# Tuning the density of AlInAs2 (R3m) by biaxial strain in the (0001) plane

Using VASP 6.6.1 with TPSS, we searched for the biaxial strain in the (0001) plane that brought the density of AlInAs2 (R3m) to 4.542 g/cm³, within a tolerance of 0.010 g/cm³. Only the settings -1, 0, +1 and +2 % were available for the calculations.

A first calculation was performed at 0 % and yielded 4.647 g/cm³. It is known that stretching a crystal usually lowers its density. As the current value was too high, +1 % was tried next and yielded 4.580 g/cm³.

A straight line through the last two runs reached the target at about +1.6 %. The nearest available setting, +2 %, gave 4.513 g/cm³. Between +1 % and +2 %, two adjacent settings, the result crossed the target of 4.542 g/cm³ without either value falling within the tolerance. The nearest result, 4.513 g/cm³, was obtained with +2 %. By linear interpolation, the target corresponded to about +1.6 %.

Each run reported above appears in the table below, listed in the order in which it was made.

| strain (%) | density (g/cm³) |
|---|---|
| 0 | 4.647 |
| 1 | 4.580 |
| 2 | 4.513 |